Target for this search: a mean nearest-neighbour distance of 2.65 Å, within 0.05 Å, among 13 crystals of space group P2 that contain germanium. The candidates are calculated one by one with PET-OMAD-S in UPET. For all candidates, the mean atomic mass is available in advance. The values are as follows.

```
candidate	mean atomic mass (u)
LaScSi2Ge2	64
AlSiGeO6	25
Zr3WSi5Ge3	68
Ge5Sn3Sb4	101
SiGeO4	27
GeSn7Sb4	116
HfTi3Si6Ge2	53
Hf3WSi5Ge3	90
TiSiGeO6	27
Ti3WSi5Ge3	57
Ge2Sb	89
WGePbO6	62
SiGe3O8	31
```

The choice is guided by a trend seen in earlier results for crystals of space group P2 that contain germanium: where the mean atomic mass is higher, the mean nearest-neighbour distance is mostly larger as well. First, SiGeO4 was calculated, giving 1.66 Å. The value lies below the target. The next calculation was for Hf3WSi5Ge3, which has a higher mean atomic mass (90 u), and the result was 2.62 Å. This identifies the crystal in question, and no further candidates were examined.